The question addressed here is which of 11 films that contain tin has a surface energy of 0.831 J/m², within 0.080 J/m². The surface energy is calculated for one candidate at a time with PET-MAD-S 1.6 in UPET 0.3.1.

Earlier calculations provide the mean nearest-neighbour distance of each candidate, as listed in the following table.

```json
[
  {"candidate": "CuAuSn2(10-10)", "crystal structure": "P-3m1", "film": "7.5 Å", "mean nearest-neighbour distance (Å)": 2.632},
  {"candidate": "SnPbSeS(11-20)", "crystal structure": "R3m", "film": "4.2 Å", "mean nearest-neighbour distance (Å)": 2.685},
  {"candidate": "SnPbO2(110)", "crystal structure": "Imma", "film": "3.9 Å", "mean nearest-neighbour distance (Å)": 2.117},
  {"candidate": "ZnIrRuSn(110)", "crystal structure": "P4mm", "film": "6.6 Å", "mean nearest-neighbour distance (Å)": 2.615},
  {"candidate": "CuPtSn2(10-10)", "crystal structure": "P-3m1", "film": "3.5 Å", "mean nearest-neighbour distance (Å)": 2.615},
  {"candidate": "AgSn2(110)", "crystal structure": "I4/mmm", "film": "4.6 Å", "mean nearest-neighbour distance (Å)": 2.855},
  {"candidate": "Mg2SiSnN4(100)", "crystal structure": "I-4", "film": "7.1 Å", "mean nearest-neighbour distance (Å)": 1.849},
  {"candidate": "Ru2SnSeS2(010)", "crystal structure": "Pc", "film": "18.1 Å", "mean nearest-neighbour distance (Å)": 2.360},
  {"candidate": "Pt2SiSn(100)", "crystal structure": "Pmn2_1", "film": "5.4 Å", "mean nearest-neighbour distance (Å)": 2.454},
  {"candidate": "Si2SnC3(100)", "crystal structure": "Imm2", "film": "8.1 Å", "mean nearest-neighbour distance (Å)": 1.882},
  {"candidate": "Cs2SnF6(11-20)", "crystal structure": "P-3m1", "film": "12.6 Å", "mean nearest-neighbour distance (Å)": 2.196}
]
```

The choice of candidates rests on earlier findings for films that contain tin, according to which their mean nearest-neighbour distances and surface energies mostly vary in opposite directions.

The first candidate is CuPtSn2(10-10), and its surface energy comes out at 0.933 J/m². As the result is too high, CuAuSn2(10-10) is chosen next, its mean nearest-neighbour distance of 2.632 Å being larger. It produces 0.778 J/m². The result matches the target of 0.831 J/m², so this crystal is the one sought, found after two runs.